# Which of the crystals of space group R-3 has the wanted density

This record follows a search through 10 crystals of space group R-3 for a density of 4.41 g/cm³, within 0.10 g/cm³. Each candidate is calculated in turn with r2SCAN, using the unnamed plane-wave code.

Before the search, we already know the mean atomic mass of each candidate, as listed below.

```
candidate	mean atomic mass (u)
LiSbO3	35.34
AgBiO3	72.97
SnSb7	121.38
ZrNiO3	39.58
La2MnZnO6	49.41
HfPdO3	66.58
Sc6TeO12	31.02
LiBiO3	52.78
Al3GaO6	24.67
LiAsO3	25.97
```

Earlier results for crystals of space group R-3 show that those with a higher mean atomic mass mostly have a higher density. This guides the choice of the next candidate.

The search begins with HfPdO3, and the result is 8.84 g/cm³. Since the result exceeds the target, the next choice is Al3GaO6, whose mean atomic mass of 24.67 u is lower. It yields 4.42 g/cm³. This is the crystal we were looking for, and the search ends here.